A mean nearest-neighbour distance of 2.7495 Å is wanted, within 0.0200 Å. The candidates are 12 crystals that contain molybdenum. Each is calculated in turn, with SevenNet-0 in SevenNet.

The mean atomic mass of each candidate is available beforehand. It is shown here.

| candidate | structure | mean atomic mass (u) |
|---|---|---|
| Nb2Mo2CN3 | P2/m | 54.0 |
| VMo2Si5Ge | Cm | 50.7 |
| ZrTi2MoSi8 | C222 | 42.3 |
| ZrTiMoN3 | P3m1 | 46.2 |
| NaMo3Se3 | P6_3/m | 78.3 |
| NbMo2 | Fmmm | 94.9 |
| ReMoO5 | Cc | 51.7 |
| TaW3Mo2 | Amm2 | 154.1 |
| Y5Mo2O12 | C2/m | 43.6 |
| Ta3WMo2 | Amm2 | 153.1 |
| Al2WMo5 | P-4m2 | 89.7 |
| NbAlMoC | P-6m2 | 57.0 |

It has been found for crystals that contain molybdenum that, where the mean atomic mass is higher, the mean nearest-neighbour distance is mostly larger as well. This guides the search.

The search begins with NaMo3Se3. It gives 2.7245 Å.

The result is too low. A higher mean atomic mass is therefore sought. Al2WMo5 is chosen (89.7 u), and it gives 2.5588 Å.

The rule of thumb fails for Al2WMo5. Its result lies further from the target. The mean atomic mass alone is not enough. The search proceeds. To bring the value up I chose NbMo2, whose mean atomic mass of 94.9 u is higher. Its result is 2.7082 Å.

Too low a value is found. Next comes Ta3WMo2, whose mean atomic mass is higher, at 153.1 u. The result is 2.7363 Å.

This crystal meets the requirement. The search is finished after four runs.